Which of 10 crystals of four elements has a maximum zone-centre phonon frequency without LO shift of 293 cm⁻¹, to within 20 cm⁻¹? To find out, the maximum zone-centre phonon frequency without LO shift is calculated for one candidate at a time with r2SCAN+rVV10 in the unnamed plane-wave code. Previous calculations supply the mean nearest-neighbour distance of all the candidates, gathered in the table below.

```
candidate           mean nearest-neighbour distance (Å)
MgHfAl2O6 (P4/mmm)                                1.944
WMoSe2S2 (P3m1)                                   2.468
La2HfPbO6 (R-3)                                   2.179
Cs2TiBr3Cl3 (R3m)                                 2.701
ZrHf2Se5S (P3m1)                                  2.648
AlInBN3 (P3m1)                                    1.753
Li2NbBiO6 (R-3)                                   1.956
Ca2ZrGeO6 (Amm2)                                  1.961
W4Te3Se3S2 (P3m1)                                 2.559
LaBiS2O (P4/nmm)                                  2.517
```

Looking at earlier results for crystals of four elements, a larger mean nearest-neighbour distance generally comes with a lower maximum zone-centre phonon frequency without LO shift. This trend, limited to crystals of four elements, shapes the search. For Ca2ZrGeO6, the first crystal calculated, the maximum zone-centre phonon frequency without LO shift is 843 cm⁻¹. That is too high, so the next candidate should have a larger mean nearest-neighbour distance: ZrHf2Se5S, with 2.648 Å. It gives 303 cm⁻¹. That settles it: this is the crystal that meets the target of 293 cm⁻¹.